Which pressure yields the wanted volume per atom for ZrRu3N4 (Cmmm)

At what pressure does ZrRu3N4 (Cmmm) have a volume per atom of 9.66 Å³, within 0.02 Å³? PBEsol runs in Quantum ESPRESSO are used to find out. Runs are possible only at 0, 3, 6 and 12 GPa.

The first run, at 0 GPa, gives 10.01 Å³. Current value: too high. It is known that pressure lowers the volume per atom. Accordingly, 3 GPa comes next and gives 9.91 Å³.

Drawing a straight line through the last two results puts the target at about 10.5 GPa. The run at 12 GPa, the nearest setting, gives 9.67 Å³. Close enough to 9.66 Å³. The search stops after three runs.